This search looks for the biaxial strain in the (0001) plane that gives Mo4Se3S5 (P3m1) a mean nearest-neighbour distance of 2.450 Å ± 0.001 Å. The runs are made with r2SCAN+D3(BJ) in the unnamed plane-wave code. Runs are possible only at -1, 0, +1 and +2 %.

The first run, at 0 %, gives 2.443 Å. So far the value is too low. It is known that stretching a crystal usually moves its atoms apart. This points to +1 % as the next setting. The result is 2.450 Å. This is within the tolerance of the target. The search ends with two runs in total.